# Finding the share of Se replaced by Te that gives Hf2Sn2Se5S3 (Pm) the mean nearest-neighbour distance we want

We want the share of Se replaced by Te at which the mean nearest-neighbour distance of Hf2Sn2Se5S3 (Pm) reaches 2.5937 Å, within 0.0040 Å, and we find it with r2SCAN+D3(BJ) calculations in VASP. Here the calculations cover 0, 20, 60, 80 and 100 % and no other settings.

Running first at 20 %, we get 2.6080 Å. That is too high, and one run doesn't tell us which way to go, so we try 60 % next, which gives 2.6407 Å.

A straight line through our last two results says about 3 %. We pick 0 %, the setting nearest to it, and get 2.5930 Å. Close enough: the result sits within the tolerance, so the search ends here.